Which of 9 crystals of space group P6_3/mmc has an elastic constant C11 of 37.41 GPa, to within 8.00 GPa? The elastic constant C11 is calculated for one candidate after another with SevenNet-0 in SevenNet. Listed here is mean nearest-neighbour distance for the candidates, as found in earlier calculations.

```json
[
  {"candidate": "Zn2Ga2O5", "mean nearest-neighbour distance (Å)": 1.973},
  {"candidate": "Zn2In2O5", "mean nearest-neighbour distance (Å)": 2.042},
  {"candidate": "TiCd2", "mean nearest-neighbour distance (Å)": 2.857},
  {"candidate": "Zr2TiC", "mean nearest-neighbour distance (Å)": 2.492},
  {"candidate": "Sr2Ge", "mean nearest-neighbour distance (Å)": 3.333},
  {"candidate": "Zn2Al2O5", "mean nearest-neighbour distance (Å)": 1.939},
  {"candidate": "InCuSe2", "mean nearest-neighbour distance (Å)": 2.404},
  {"candidate": "Pb3BPO3", "mean nearest-neighbour distance (Å)": 2.064},
  {"candidate": "MoB2", "mean nearest-neighbour distance (Å)": 1.943}
]
```

For crystals of space group P6_3/mmc, earlier results indicate that elastic constant C11 mostly falls where mean nearest-neighbour distance is larger. The search uses this to pick candidates.

The search begins with Zr2TiC, which gives 179.99 GPa. Too high. Next is TiCd2, whose mean nearest-neighbour distance of 2.857 Å is larger, with a result of 99.44 GPa. Since the result is above the target, Sr2Ge is chosen next for its larger mean nearest-neighbour distance of 3.333 Å. Its result is 40.22 GPa. This crystal is the one that was looked for, and the search ends here.